A search of crystals with the half-Heusler structure that contain tin by elastic constant C12

Among 8 crystals with the half-Heusler structure that contain tin, I searched for one with an elastic constant C12 of 72.76 GPa, within 1.00 GPa. The calculations used PET-MAD-S 1.6 in UPET, one candidate per run. The formation energy of every candidate is already known from earlier calculations. I have listed them below.

| candidate | formation energy (eV/atom) |
|---|---|
| LiScSn | −0.40 |
| ScAuSn | −0.84 |
| SnNF | −0.83 |
| InAgSn | 0.13 |
| KInSn | −0.18 |
| InPtSn | −0.57 |
| LiAlSn | −0.23 |
| ScCuSn | −0.59 |

Earlier results for crystals with the half-Heusler structure that contain tin show that those with a higher formation energy mostly have a lower elastic constant C12. I used that to choose among the candidates.

SnNF came first. Its elastic constant C12 is 56.16 GPa. The result is below the target. I moved to a crystal with a lower formation energy, ScAuSn with −0.84 eV/atom. It comes out at 72.77 GPa. So this is the crystal that meets 72.76 GPa.